Crystals that contain ruthenium screened for density of states near the Fermi level

The question is which of 14 crystals that contain ruthenium has a density of states near the Fermi level of 1.073 states/eV per atom, within 0.040 states/eV per atom. I calculated the density of states near the Fermi level for one candidate at a time, with revTPSS in VASP. The geometries come from an earlier relaxation with PBEsol. That is not the method behind the values here. The candidates and their known mean atomic mass:

\begin{tabular}{lr}
\hline
candidate & mean atomic mass (u) \\
\hline
TiRu (CsCl type) & 74 \\
HfRuMoN3 (I4mm) & 70 \\
PtRu3 (Imm2) & 125 \\
TiCo3Ru3Mo (P-4m2) & 78 \\
RuPbP2 (R3m) & 93 \\
Co2NiRu (Cmmm) & 69 \\
NiCuRu2 (R-3m) & 81 \\
La2AlRuO6 (P4/mmm) & 50 \\
Al3Ru (R-3m) & 46 \\
Zr2VRu3Si3 (Amm2) & 69 \\
Sr2TiRuO6 (P4/mmm) & 42 \\
Ta3Ru5W2 (P4/mmm) & 142 \\
CoRuSi4 (R-3m) & 45 \\
ZrRu3N4 (Cmmm) & 56 \\
\hline
\end{tabular}

I went by a trend seen in earlier results for crystals that contain ruthenium. Those with a higher mean atomic mass mostly have a higher density of states near the Fermi level. The search began with La2AlRuO6. That gives 0.358 states/eV per atom. Too low, so I picked RuPbP2, whose mean atomic mass is higher at 93 u. Its result is 0.654 states/eV per atom. The result is below the target. I moved to a crystal with a higher mean atomic mass, PtRu3 with 125 u. It comes out at 1.058 states/eV per atom. That matches the target of 1.073 states/eV per atom. The search ends with this crystal, after three runs.